This section searches 12 crystals that contain tellurium for one whose density is 7.5 g/cm³, within 0.1 g/cm³. Each candidate is calculated in turn with PET-OMAD-S in UPET 0.3.1.

Each candidate's mean atomic mass is known beforehand and is shown in the following table.

<table>
<tr><th>candidate</th><th>structure</th><th>mean atomic mass (u)</th></tr>
<tr><td>CdPb3Te2S2</td><td>R-3m</td><td>131.67</td></tr>
<tr><td>SnSb2Te4</td><td>I-4m2</td><td>124.66</td></tr>
<tr><td>Ca2YInTe5</td><td>P2_1</td><td>102.43</td></tr>
<tr><td>HgTe5</td><td>Pmna</td><td>139.77</td></tr>
<tr><td>Sc2Ge2Te3S2</td><td>Cm</td><td>75.79</td></tr>
<tr><td>ZnCdHgTe3</td><td>Imm2</td><td>126.86</td></tr>
<tr><td>Hg3Te2Se</td><td>P-3m1</td><td>155.99</td></tr>
<tr><td>Zn6Te2SeS3</td><td>P3m1</td><td>68.55</td></tr>
<tr><td>GaInTe3</td><td>P6_3/mmc</td><td>113.47</td></tr>
<tr><td>Pb4Te2SeS</td><td>Pmm2</td><td>149.38</td></tr>
<tr><td>La8Te</td><td>P-62m</td><td>137.65</td></tr>
<tr><td>Mg2Zn2Te3S</td><td>Pm</td><td>74.28</td></tr>
</table>

The search is guided by earlier results for crystals that contain tellurium, in which those with a higher mean atomic mass mostly also have a higher density.

The search starts with Zn6Te2SeS3, which gives a density of 5.0 g/cm³. This is below the target, and GaInTe3 is chosen next for its higher mean atomic mass of 113.47 u. It yields 6.0 g/cm³. The result lies below the target. The next candidate therefore has a higher mean atomic mass: HgTe5, at 139.77 u, which gives 7.5 g/cm³. The crystal therefore meets the condition, and no further candidates need to be checked.